### Candidates among crystals that contain magnesium for a specified elastic constant C33

Using LDA in VASP, I calculate the elastic constant C33 of one candidate at a time, looking among 12 crystals that contain magnesium for a value of 266.54 GPa within 10.00 GPa.

The table below lists the formation energy of every candidate, taken from earlier calculations.

```
candidate   structure  formation energy (eV/atom)
MgZnSi2O6          R3                       -2.88
Mg3Te2Se         P3m1                       -0.95
MgZn2Se3         P3m1                       -0.84
Mg2CdO3         P-3m1                       -2.47
Mg2SiSnN4         I-4                       -1.05
MgTiO3            R-3                       -3.38
Ca2MgO3         P-3m1                       -3.25
MgZn2CdO4      P4/mmm                       -1.84
Mg3TeS2          P3m1                       -1.23
MgSnO3            R-3                       -2.49
MgZn2CdO4       P-4m2                       -1.89
Mg2CdHg2S5      I-4m2                       -0.83
```

I rely on a trend from earlier results for crystals that contain magnesium: those whose formation energy is higher mostly have an elastic constant C33 that is lower.

The first candidate is Mg3TeS2, and its elastic constant C33 comes out as 86.12 GPa. Too low. I pick MgZnSi2O6, with a lower formation energy of -2.88 eV/atom, and get 352.93 GPa. Drawing a straight line through the last two points, I expect the target at a formation energy of roughly -2.35 eV/atom. I pick Mg2CdO3 (-2.47 eV/atom) and get 324.45 GPa. A straight line through the last two results puts the target at a formation energy of about -1.64 eV/atom. Of those left, MgZn2CdO4 (P4/mmm) comes nearest (-1.84 eV/atom), and it gives 267.38 GPa. This crystal meets the target, which ends the search after four runs.